Finding the biaxial strain in the (110) plane that gives AlGa2Sb2N (I-4m2) the wanted mean nearest-neighbour distance

Here's the question: at which biaxial strain in the (110) plane does the mean nearest-neighbour distance of AlGa2Sb2N (I-4m2) reach 2.388 Å, to within 0.001 Å? We answer it with PBE calculations in VASP. The runs available to us cover -2, -1, 0, +1 and +2 %, and nothing in between.

Starting with 0 %, the result is 2.398 Å.
We are too high at this point. The physics helps here: stretching a crystal usually moves its atoms apart. So we move to -2 %, and that gives 2.388 Å.
So we are within the tolerance of the target and can stop here.